The question is which of 13 crystals that contain magnesium has a band gap of 2.08 eV, within 0.20 eV. The band gap was calculated for one candidate at a time, with PBE in CP2K. Before these calculations, the structures were relaxed with a different method, PBEsol.

The mean atomic mass of each candidate is already known and is listed below.

| candidate | mean atomic mass (u) |
|---|---|
| NaMgGa2Ge2 (P3m1) | 55 |
| Sr4MgTi3O10 (I-4m2) | 38 |
| MgZrHfO5 (Amm2) | 47 |
| Mg2SiGeO6 (R3) | 25 |
| MgZnHgS3 (P3m1) | 64 |
| Mg4ZnO5 (I4/m) | 24 |
| MgSiO3 (C2/c) | 20 |
| Mg2Ti3O8 (P6_3mc) | 25 |
| Mg3Zn2O5 (I4/mmm) | 28 |
| MgCo3Ni3Sn6 (Cmm2) | 84 |
| MgPb (Pmma) | 116 |
| MgGeN2 (Pna2_1) | 31 |
| Mg4Cu4Se3S5 (R3m) | 47 |

The choice of the next candidate is guided by earlier results for crystals that contain magnesium, in which a higher mean atomic mass mostly coincided with a smaller band gap.

The first candidate is MgSiO3, with a calculated band gap of 4.69 eV. Since the result is above the target, I chose a crystal with a higher mean atomic mass, namely NaMgGa2Ge2 (55 u), which gave 0.00 eV. A linear estimate from the last two results points to a mean atomic mass near 39 u. The closest remaining candidate is Sr4MgTi3O10, at 38 u, which gives 0.00 eV. That is too low, so the next candidate should have a lower mean atomic mass: Mg4ZnO5, at 24 u. It gave 3.20 eV. Draw a straight line through the last two points. It reaches the target at a mean atomic mass of roughly 29 u. Mg3Zn2O5, at 28 u, is the closest match left. It gives 2.13 eV. With this result, the crystal sought has been found, after five runs.